The aim is a lattice parameter c of 4.9767 Å for Co2SO (P-6m2), within 0.0030 Å, and the setting to vary is the pressure. Each run is a PBEsol calculation in Quantum ESPRESSO 7.5. For this question I work with the settings 0, 2.5, 5 and 10 GPa only, because those are the ones at which a run can be done.

To start, I take 0 GPa and get 5.0248 Å.

I have a value that is too high. Because pressure usually shortens the lattice parameters, the next setting to try is 2.5 GPa, and it yields 5.0113 Å.

A straight line through the last two runs reaches the target at about 8.9 GPa. The nearest setting available is 10 GPa, which gives 4.9747 Å.

The result lies within the tolerance of the target, so I am done after three runs.